Using PBEsol in ABINIT, we compute the longitudinal speed of sound of 9 crystals of space group P-3m1 one by one until a candidate reaches 10.2 km/s within 0.2 km/s. We list the known mean atomic mass of the candidates below.

```
candidate  mean atomic mass (u)
Y2AlN3                     41.1
Sc2AlN3                    26.5
Hf2TiC3                    73.5
SnPb2SeS2                 112.7
Zr2TiOs3                  133.5
MgPb2SeS2                  97.0
K3I2Cl                     67.8
Mg3P2                      27.0
Hf2TaC3                    95.7
```

The choice of candidates follows a trend seen in earlier results for crystals of space group P-3m1. In these, a higher mean atomic mass usually comes with a lower longitudinal speed of sound.

SnPb2SeS2 comes first, with a calculated longitudinal speed of sound of 3.7 km/s. To bring the value up, we move to Sc2AlN3, which has a lower mean atomic mass (26.5 u). Its result is 10.1 km/s. This makes it the crystal sought, and the search stops here.